**Screening films with (100) faces for a set value of minimum direct gap**

The goal is a crystal with a minimum direct gap of 0.753 eV, within 0.100 eV, from among 13 films with (100) faces. Each candidate is computed separately using PBEsol in VASP.

Values of the mean nearest-neighbour distance from earlier calculations are given below for all candidates.

```
candidate,crystal structure,film,mean nearest-neighbour distance (Å)
Sr2ZrTiO6(100),I4/m,5.6 Å,2.0066
Pb4Te3S(100),C2/m,14.5 Å,2.9512
AgAuTe(100),Cmcm,6.6 Å,2.6666
Pb4TeSeS2(100),C2/m,21.1 Å,2.8786
In5As2P3(100),I-4m2,4.2 Å,2.5130
Al4InAs2P3(100),Imm2,8.0 Å,2.3830
In3SbP2(100),I-4m2,4.3 Å,2.5366
AlGa2P3(100),I-4m2,7.7 Å,2.3322
Y2Sc3N5(100),C2/m,9.5 Å,2.1370
ScTaO4(100),I-4m2,7.8 Å,1.9397
GaAlSb2(100),P-4m2,10.9 Å,2.6466
Al2GaP3(100),I-4m2,7.7 Å,2.3335
Al3Ga2As3P2(100),Imm2,7.9 Å,2.3880
```

Earlier results for films with (100) faces show that those with a larger mean nearest-neighbour distance mostly have a smaller minimum direct gap. This guides the choice. The calculation for Sr2ZrTiO6(100), the first candidate, yields 3.606 eV. Since the value is too high, the search moves to a larger mean nearest-neighbour distance. Pb4TeSeS2(100), with 2.8786 Å, gives 0.599 eV. A value below the target calls for a smaller mean nearest-neighbour distance. The choice is GaAlSb2(100), whose mean nearest-neighbour distance is 2.6466 Å, and its result is 0.820 eV. The result matches the target of 0.753 eV within the tolerance. This crystal is the one looked for.